This section looks for one among 13 crystals of three elements with a volume per atom of 10.984 Å³, within 0.500 Å³. Candidates are calculated one at a time with PET-OMat-S in UPET. For each candidate, the known mean atomic mass is listed below.

| candidate | mean atomic mass (u) |
|---|---|
| CoPtSi4 (P4/mmm) | 61.1 |
| In4CN3 (Pm-3m) | 64.2 |
| Fe2Co4Ni (C2/m) | 58.0 |
| SrCuH3 (cubic perovskite) | 30.8 |
| LuZrHf2 (Pmm2) | 155.8 |
| Zn2SeS (Pmc2_1) | 60.4 |
| Ti2CN (C2/m) | 30.4 |
| Fe2Ni2Ru (I4mm) | 66.0 |
| Al2GaP3 (Imm2) | 36.1 |
| Mn6Ni5Pt (P2/m) | 68.2 |
| Hf4TlSn2 (Cmmm) | 165.1 |
| Zr4C3N (Pm-3m) | 51.9 |
| Zr2HfN3 (P-6m2) | 67.2 |

For crystals of three elements, a higher mean atomic mass mostly goes with a larger volume per atom. The search uses this as a guide.

The first candidate is Zr4C3N. Its volume per atom comes out as 12.820 Å³. This lies above the target. A crystal with a lower mean atomic mass is tried next: Al2GaP3, at 36.1 u. The result is 20.881 Å³. This is further from the target than before, although the rule of thumb said otherwise. The case of Al2GaP3 shows that the mean atomic mass is not all that counts. The search goes on. We need a lower mean atomic mass and take Ti2CN, with 30.4 u. It returns 9.897 Å³. This falls short of the target. The next crystal, SrCuH3, has a higher mean atomic mass of 30.8 u. Its result is 10.653 Å³. This is the crystal that was looked for. The search ends here.